Among 10 crystals of three elements, we look for a band gap of 1.66 eV with a tolerance of 0.20 eV. The band gap of each candidate is calculated with GLLB-SC in GPAW, one at a time. The structures used here are not relaxed with the same method. They were relaxed earlier with PBEsol.

Below, the candidates are listed together with their mean atomic mass, which is known beforehand.

| candidate | mean atomic mass (u) |
|---|---|
| CdSnSe2 (R3m) | 97 |
| YTaO4 (P2_1) | 56 |
| Al2AsP (P3m1) | 40 |
| Ga4AsP3 (P-43m) | 56 |
| ScTaO4 (P-4m2) | 48 |
| Mg2HgS3 (P3m1) | 58 |
| Zn2SeS (Cm) | 60 |
| Pb3Te2Se (C2/m) | 159 |
| SnSiO4 (P6_3) | 35 |
| ZnPtF6 (R-3m) | 47 |

Earlier results for crystals of three elements show that those with a higher mean atomic mass mostly have a smaller band gap. This rule guides the choice of the next candidate.

We start with ScTaO4, which gives 4.85 eV. The result is above the target. The next choice is a crystal with a higher mean atomic mass: CdSnSe2, at 97 u. It gives 1.39 eV. To raise the result, we choose a lower mean atomic mass. The candidate Zn2SeS (60 u) gives 2.93 eV. The search stops after three runs without a result. According to the results so far and the guiding rule, the mean atomic mass of the wanted crystal should lie between 60 u and 97 u. No candidate left untried lies within this interval. The closest value came from CdSnSe2: 1.39 eV.